**Finding the biaxial strain in the (001) plane that gives ZrHfO4 (P2_1/c) a target strain normal to the plane**

The question is at which biaxial strain in the (001) plane the strain normal to the plane of ZrHfO4 (P2_1/c) reaches 2.470 %, within 0.200 %. This is answered by calculations with PBEsol in Quantum ESPRESSO 7.5. Runs can only be performed at the following settings: -3, -1.5, +1.5 and +3 %.

A first calculation was made at -1.5 %, giving 1.249 %. The value so far is too low. Since a crystal that is stretched in a plane usually gets thinner across it, the next run uses -3 %, which gives 2.537 %. The target of 2.470 % is thus met within tolerance, and the search stops here. If the runs are interpolated, exactly 2.470 % corresponds to about -2.92 %.